Screening of crystals of space group P4/mmm for a target volume per atom

Among 9 crystals of space group P4/mmm, the one with a volume per atom of 15.3 Å³, within 0.3 Å³, is sought. The volume per atom is calculated for one candidate at a time with LDA in GPAW. The table below summarizes the mean atomic mass of each candidate, which does not need to be calculated.

| candidate | mean atomic mass (u) |
|---|---|
| Ag2ClF | 67.5 |
| LiAs | 40.9 |
| Al8CoNi3 | 37.6 |
| Ca2TaAlO6 | 38.4 |
| SeS | 55.5 |
| Y6GaPbC2 | 83.4 |
| LiPb | 107.1 |
| SnPbTeSe | 133.1 |
| HgPbF4 | 80.6 |

Earlier results for crystals of space group P4/mmm show that those with a higher mean atomic mass mostly have a larger volume per atom. This was used to guide the choice of candidates.

1. Starting with Al8CoNi3, a value of 14.4 Å³ is obtained.
2. This result is too low, so a crystal with a higher mean atomic mass is taken next: LiAs, with a mean atomic mass of 40.9 u. It gives 15.3 Å³.

As this value lies within the tolerance of the target, the search among the crystals was concluded with this candidate.